For TaMoP2Cl2 (P-6m2) we set out to find the pressure at which its lattice parameter a reaches 3.067 Å, within 0.002 Å, by calculation with PBE+D3(BJ) in VASP 6.6.1. The set of settings we were able to run comprises 0, 1, 2 and 4 GPa and nothing else.

The first run, at 0 GPa, gave 3.084 Å. The value obtained so far was too high, and since pressure usually shortens the lattice parameters, the search moved to 1 GPa, which gave 3.076 Å. A linear estimate from the latest two points places the target at roughly 2.1 GPa, and the run at the nearest setting, 2 GPa, returned 3.068 Å. The result matches the target of 3.067 Å within the tolerance, and with three runs made the search was finished.

The table below lists all runs described so far, in the order in which they were made.

| pressure (GPa) | a (Å) |
|---|---|
| 0 | 3.084 |
| 1 | 3.076 |
| 2 | 3.068 |